Search over biaxial strain in the (0001) plane for a target transverse speed of sound of AlBAsN (R3m)

This search looked for the biaxial strain in the (0001) plane that brought the transverse speed of sound of AlBAsN (R3m) to 4.56 km/s, within 0.02 km/s, using PBEsol calculations in Quantum ESPRESSO. The calculations could be set up only at the following settings: -3, -2, -1 and 0 %.

The first run, at 0 %, gave 4.93 km/s. Because the first run had already used an extreme setting and its value was too high, the search could only move in one direction. The next run used -1 %, which gave 4.91 km/s. Continuing the same way, the next run was made at -3 %, giving 4.56 km/s. The target of 4.56 km/s was reached at -3 %, with 4.56 km/s, after three runs.